## Search over biaxial strain in the (0001) plane for a target density of MgTi2ZnO6 (R3)

This search looked for the biaxial strain in the (0001) plane that brought the density of MgTi2ZnO6 (R3) to 4.509 g/cm³, within 0.006 g/cm³, using PET-MAD-S 1.6 calculations in UPET 0.3.1. No runs were possible at settings other than -0.5, 0, +0.5 and +1 %.

At 0 %, the first result was 4.556 g/cm³. The value so far was too high. Since stretching a crystal usually lowers its density, the next run used +1 %, which gave 4.495 g/cm³.

The runs at 0 % and +1 % bracketed the target. A run at +0.5 %, between the two, gave 4.526 g/cm³. Since +0.5 % and +1 % are neighbouring settings and their results enclosed 4.509 g/cm³, no further runs were possible. Neither was within the tolerance. The closest value, 4.495 g/cm³, came from +1 %, and a straight line between the two results reached the target at about +0.77 %.